## Reaching a chosen density in ScInCdO4 (R3m) by adjusting biaxial strain in the (0001) plane

For ScInCdO4 (R3m), we search for the biaxial strain in the (0001) plane that yields a density of 5.71 g/cm³, allowing a deviation of 0.01 g/cm³. Each trial is a calculation with PBEsol in VASP. The settings available for the runs are limited to 0, +0.8, +1.6 and +2.4 %.

Starting at 0 %, we obtain 5.82 g/cm³.

The result up to this point is too high. It is known that stretching a crystal usually lowers its density, so the setting has to be shifted accordingly, and with +1.6 % the calculation gives 5.71 g/cm³. The result is close enough to the target value of 5.71 g/cm³ to fall within the tolerance, and the search is complete after two runs.